## Screening crystals of two elements by elastic constant C11

Target: an elastic constant C11 of 191.45 GPa, within 10.00 GPa. Candidates: 12 crystals of two elements. Each is calculated in turn with optB88-vdW, using VASP.

Known mean nearest-neighbour distances of the candidates, from earlier calculations:

\begin{tabular}{lr}
\hline
candidate & mean nearest-neighbour distance (Å) \\
\hline
SnO2 (rutile) & 2.081 \\
MgAg (CsCl type) & 2.868 \\
InN (rock salt) & 2.351 \\
Li2Se (antifluorite) & 2.601 \\
FeCo3 (Cu3Au type) & 2.494 \\
GeTe (R3m) & 2.856 \\
ScAl (CsCl type) & 2.919 \\
TiAl (P4/mmm) & 2.814 \\
NbMo2 (I4/mmm) & 2.759 \\
TaC (zinc blende) & 2.094 \\
SiGe (zinc blende) & 2.422 \\
GaN (P-6m2) & 1.862 \\
\hline
\end{tabular}

Since earlier results for crystals of two elements mostly pair a larger mean nearest-neighbour distance with a lower elastic constant C11, the search is guided by the mean nearest-neighbour distance. The search starts with FeCo3, which gives 272.77 GPa. Too high, so next a crystal with a larger mean nearest-neighbour distance: NbMo2, at 2.759 Å. It gives 409.22 GPa. NbMo2 does not follow the guide, as its result moved away from the target. So more than mean nearest-neighbour distance matters, and the search continues. Since the value is too high, the next candidate has a larger mean nearest-neighbour distance: ScAl, with 2.919 Å. Result: 89.41 GPa. A linear estimate puts the target at a mean nearest-neighbour distance of about 2.868 Å. MgAg, at 2.868 Å, is the nearest remaining candidate and gives 84.43 GPa. Here the rule of thumb fails: MgAg moved the result away from the target. Mean nearest-neighbour distance is not the whole story. The search goes on. To raise the result, the next crystal has a smaller mean nearest-neighbour distance: TiAl, 2.814 Å, giving 193.40 GPa. This is the crystal sought, and the search stops here after five runs.